**Which of the crystals that contain iodine meets the maximum zone-centre phonon frequency without LO shift target**

Goal: find which of 12 crystals that contain iodine has a maximum zone-centre phonon frequency without LO shift of 389.1 cm⁻¹, within 8.0 cm⁻¹. The maximum zone-centre phonon frequency without LO shift is calculated for one candidate at a time with r2SCAN+D3(BJ) in GPAW. Each candidate and its mean nearest-neighbour distance, computed earlier:

\begin{tabular}{lrr}
\hline
candidate & structure & mean nearest-neighbour distance (Å) \\
\hline
MgI2 & CdI2 type & 2.923 \\
Hg2ICl & I4mm & 2.580 \\
SnI4 & P-43m & 2.685 \\
HgI & I4/mmm & 2.707 \\
PbI4 & P-43m & 2.796 \\
GeI4 & P-43m & 2.520 \\
SbI3 & P6\_3 & 2.801 \\
SiI4 & P-43m & 2.445 \\
AsI3 & P6\_3 & 2.598 \\
AsI3 & R-3 & 2.694 \\
PI3 & P6\_3 & 2.485 \\
SiI3 & C2/m & 2.422 \\
\hline
\end{tabular}

The choice follows earlier results for crystals that contain iodine: those with a larger mean nearest-neighbour distance mostly have a lower maximum zone-centre phonon frequency without LO shift.

A first calculation for MgI2 gives 265.3 cm⁻¹. To raise the result, the next crystal has a smaller mean nearest-neighbour distance: HgI, at 2.707 Å. Its calculation gives 182.4 cm⁻¹. Contrary to the rule of thumb, HgI moved away from the target, so the mean nearest-neighbour distance is not all that matters. The search continues. Since the value is too low, SiI3 is tried next for its smaller mean nearest-neighbour distance of 2.422 Å. It gives 500.2 cm⁻¹. Following a straight line through the last two results, a mean nearest-neighbour distance of about 2.522 Å should fit. GeI4, with 2.520 Å, is the nearest remaining and gives 249.0 cm⁻¹. Since the value is too low, SiI4 is tried next for its smaller mean nearest-neighbour distance of 2.445 Å. It gives 386.1 cm⁻¹. This is the crystal sought, and the search ends.